Finding a crystal with a given Fermi velocity among crystals of space group P3m1

The task is to find which of 13 crystals of space group P3m1 has a Fermi velocity of 2.2 ×10⁵ m/s, within 0.2 ×10⁵ m/s. For this, the Fermi velocity of one candidate after another is calculated with r2SCAN, using VASP 6.6.1. A different method, PBE, had been used to relax the crystal structures before these calculations were made.

The following table lists the mean atomic mass of each candidate, which is already known.

```
candidate  mean atomic mass (u)
TaWMo                       154
InCuAu                      125
Al2NiRh                      54
EuSnPN                       79
MgCuSe2                      61
InNiCu                       79
TiAl2Ni                      40
AlCoAg                       65
Tl2CO                       109
FeNi2Rh                      69
FeNiPt                      103
TiNbN2                       42
Ni2BrN                       53
```

In earlier results for crystals of space group P3m1, crystals with a higher mean atomic mass mostly showed a higher Fermi velocity. Candidates are therefore picked with this trend in mind.

1. The search is started with AlCoAg. Its Fermi velocity comes out as 5.7 ×10⁵ m/s.
2. The value is too high. The next candidate is therefore TiAl2Ni, whose mean atomic mass of 40 u is lower, and 2.1 ×10⁵ m/s is found for it.

With this crystal the target is reached, so no further candidates need to be calculated.